To find which of 8 crystals that contain barium reaches a formation energy of −2.98 eV/atom within 0.09 eV/atom, the candidates are calculated one after another with the unnamed plane-wave code at the rVV10 level.

The volume per atom of each candidate is known from earlier calculations and is listed in the following table.

```
candidate,structure,volume per atom (Å³)
BaSnTeSe2,R3m,32.394
Ba2TiSnO6,P4/mmm,13.900
BaSnBr4,P4/nmm,33.128
BaAlSiH,P3m1,21.404
BaSnO2,Cmc2_1,19.712
Ba2NbBiO6,Pmm2,17.996
Ba2TaBiO6,Pmm2,18.073
Ba3HfTi2O9,Cmm2,13.919
```

For crystals that contain barium, earlier results show that the volume per atom and the formation energy mostly rise together, with a larger volume per atom usually coinciding with a higher formation energy, and the search made use of this.

The search starts with BaAlSiH, for which the calculation gives −0.49 eV/atom.

Too high a result leads next to Ba3HfTi2O9, whose volume per atom of 13.919 Å³ is smaller, and the calculation gives −3.42 eV/atom.

Since the target is undershot, the next candidate is Ba2NbBiO6, whose volume per atom is larger at 17.996 Å³, and it returns −2.59 eV/atom.

In this case the search was unsuccessful. Its guiding rule and the data gathered indicate that the wanted crystal would have a volume per atom between 13.919 Å³ and 17.996 Å³. Because no untested candidate lies within that interval, the search stopped at this point, with Ba2NbBiO6's value of −2.59 eV/atom as the nearest result.